We search 12 crystals of space group I4_1/a for a minimum direct gap of 3.874 eV within 0.200 eV, calculating each candidate separately with LDA in Quantum ESPRESSO.

Earlier calculations give the volume per atom of each candidate, listed below.

| candidate | volume per atom (Å³) |
|---|---|
| HfGeO4 | 10.014 |
| WPbO4 | 14.135 |
| CaAu2Se4 | 22.604 |
| BaAu2Se4 | 26.346 |
| SrAu2Se4 | 24.207 |
| SrAu2O4 | 13.386 |
| BaWO4 | 15.902 |
| CaWO4 | 12.200 |
| SrAu2S4 | 21.300 |
| ZrHfO4 | 10.690 |
| HfSiO4 | 9.419 |
| SrWO4 | 13.768 |

Earlier results for crystals of space group I4_1/a show that those with a larger volume per atom mostly have a smaller minimum direct gap. This guides the choice among the candidates.

1. First, we calculate SrAu2Se4 and obtain 0.482 eV.
2. Too low, so we choose SrAu2O4, whose volume per atom is smaller at 13.386 Å³. Its result is 1.704 eV.
3. Since the value is too low, we move to a smaller volume per atom and calculate HfSiO4 (9.419 Å³), which yields 5.100 eV.
4. A linear estimate through the last two results gives a volume per atom of about 10.851 Å³ for the target. ZrHfO4, at 10.690 Å³, comes closest among those left and yields 4.226 eV.
5. A straight line through the last two results puts the target at a volume per atom of about 11.202 Å³. Among the remaining candidates, CaWO4 comes nearest (12.200 Å³), and it gives 3.988 eV.

This crystal reaches the target of 3.874 eV within the tolerance, and the search stops.